## Locating a specified maximum zone-centre phonon frequency without LO shift among crystals that contain aluminium

The search covers 12 crystals that contain aluminium. Target: a maximum zone-centre phonon frequency without LO shift of 885 cm⁻¹, tolerance 10 cm⁻¹. Each candidate is calculated separately with SevenNet-l3i5 in SevenNet.

The candidates and their known mean atomic mass values are as follows.

```
candidate          mean atomic mass (u)
Al7As4P3 (C2)                        42
LiAl2Cu2 (P4/nmm)                    38
AlCu2Rh (P4/mmm)                     64
Al2Co2Pt (I4/mmm)                    73
Na2AlBSe4 (I-4)                      50
NaNbAl2O6 (P4mm)                     27
Sc2Al2InN5 (C2/m)                    33
TaAl2Cu (P4/mmm)                     75
ScAlGa2O6 (R3)                       31
TiAlP2 (P-4m2)                       34
Al5Ru (I4/mcm)                       39
EuAl4 (I4/mmm)                       52
```

The choice of candidate follows a trend seen in earlier results for crystals that contain aluminium. There, a higher mean atomic mass mostly comes with a lower maximum zone-centre phonon frequency without LO shift.

Candidate 1: Sc2Al2InN5. Result: 697 cm⁻¹. The last value is too low. Moving to a lower mean atomic mass, the next candidate is NaNbAl2O6, with 27 u. It gives 880 cm⁻¹. This crystal meets the target of 885 cm⁻¹ within tolerance. The search ends after two runs.